Effective electron mass as a selection criterion within crystals of space group R3m

We searched 11 crystals of space group R3m for one with an effective electron mass of 0.194 mₑ, to within 0.020 mₑ. Candidates were calculated one after the other with rev-vdW-DF2 in VASP.

From earlier calculations, the band gap of each candidate is known. We list these values here.

| candidate | band gap (eV) |
|---|---|
| Bi4Te3O3 | 0.3 |
| CdPbSeS | 0.7 |
| GaSe | 0.6 |
| Ga2SeS | 1.0 |
| GaInSeS | 0.5 |
| AgBiPCl | 0.5 |
| BiSbTe2Se | 0.3 |
| AlInAsCl | 1.2 |
| BiSbTeSe2 | 0.3 |
| KScH2F2 | 3.4 |
| BN | 4.0 |

Earlier results for crystals of space group R3m show that those with a larger band gap mostly have a larger effective electron mass. We use this to guide the choice of candidates.

Starting with BiSbTe2Se, we obtain an effective electron mass of 0.104 mₑ.

This is too low, so the next candidate should have a larger band gap. We chose GaInSeS, with a band gap of 0.5 eV, which gives 0.107 mₑ.

The value lies below the target. A crystal with a larger band gap is therefore next: GaSe, whose band gap is 0.6 eV. It gives 0.096 mₑ.

With GaSe, the result went the wrong way, which means the band gap is not all that counts. We nevertheless continue the search. Since the result is too low, we moved to a larger band gap and calculated CdPbSeS (0.7 eV), obtaining 0.213 mₑ.

The search is complete: this is the crystal being looked for.